### SiO2 (rutile): biaxial strain in the (001) plane required for a target density

At which biaxial strain in the (001) plane does the density of SiO2 (rutile) come to 4.043 g/cm³, within 0.007 g/cm³? This is determined with PET-OMat-S in UPET. The accessible settings are limited to 0, +0.75, +1.5 and +2.25 %.

We start at 0 %, which gives 4.131 g/cm³.

+0.75 % is chosen next because the value is too high and stretching a crystal usually lowers its density. It gives 4.085 g/cm³.

From a straight line through the last two results, the target lies at about +1.43 %. We run at +1.5 %, the nearest setting available, and obtain 4.040 g/cm³.

This meets the target within tolerance, which ends the search.

For reference, the complete sequence of runs is tabulated below.

```
strain (%)  density (g/cm³)
0                     4.131
0.75                  4.085
1.5                   4.040
```